## Pressure as a control parameter for the minimum direct gap of C4S3Cl4 (P-1)

At which pressure does C4S3Cl4 (P-1) reach a minimum direct gap of 5.88 eV, within 0.02 eV? We determine this by CAM-B3LYP calculations with the unnamed plane-wave code. The crystal structures had been relaxed with r2SCAN+D3(BJ) before these calculations. No settings other than 0, 1.5, 3 and 4.5 GPa can be used for a run.

The first run, at 0 GPa, gives 6.12 eV. Because the opening run was made at an extreme setting and already gave a value that is too high, the search can only move in one direction. We continue with 1.5 GPa, which yields 5.98 eV. Drawing a straight line through the last two results, we expect the target near 2.6 GPa. The closest setting we can use is 3 GPa. It gives 5.88 eV. At 3 GPa, with 5.88 eV, the target of 5.88 eV is met after three runs.